# Setting the change in volume per atom of WMoSe2S2 (P-6m2) by means of pressure

This section looks for the pressure that gives WMoSe2S2 (P-6m2) a change in volume per atom of -9.45 %, within 0.30 %. All runs use PBE+D3(BJ) in VASP. Calculations are available only at 2, 4, 6 and 8 GPa.

The first run is at 2 GPa. It gives -3.30 %.

A value that is too high came from the first run. That run used a setting at the end of the range. The remaining candidates all lie on one side. 4 GPa comes next. The result is -5.76 %.

Further in the same direction lies 6 GPa. The run there gives -7.79 %.

The straight line through the last two points gives 7.6 GPa. The nearest possible setting is 8 GPa. There the value is -9.53 %.

The target of -9.45 % is met at 8 GPa, with -9.53 %. In total, four runs were needed.